Finding the biaxial strain in the (001) plane that gives CaLi4N2 (I4_1/amd) a wanted in-plane stress

We want the in-plane stress of CaLi4N2 (I4_1/amd) to be 1.64 GPa, within 0.30 GPa, and vary the biaxial strain in the (001) plane to get there. The calculations use SevenNet-l3i5 in SevenNet. Possible runs are restricted to the settings -2.4, -1.2, +1.2 and +2.4 %.

Run 1 is at +2.4 %. It gives 2.81 GPa. Current value: too high. Because more stretching needs more tensile stress, the search moves toward +1.2 %. Result: 1.49 GPa.

That is close enough to the target 1.64 GPa, and the search ends after two runs. For exactly 1.64 GPa, interpolation between the runs suggests a setting of about +1.34 %.